The aim is to find the pressure at which the lattice parameter b of LaYAl2O6 (Imm2) reaches 7.406 Å, to within 0.007 Å. Calculations with r2SCAN in VASP are used for this. The available settings are limited to 0, 3, 6, 9 and 12 GPa.

First run: 7.441 Å at 3 GPa. Current value: too high. As pressure usually shortens the lattice parameters, the search turns to 9 GPa, which returns 7.370 Å. The straight line through the two most recent runs meets the target at about 6.0 GPa. At 6 GPa, the nearest setting, the result is 7.404 Å. The result is close enough to the target, and no further runs are needed.

For reference, the runs are tabulated here in the sequence in which they were made.

| pressure (GPa) | b (Å) |
|---|---|
| 3 | 7.441 |
| 9 | 7.370 |
| 6 | 7.404 |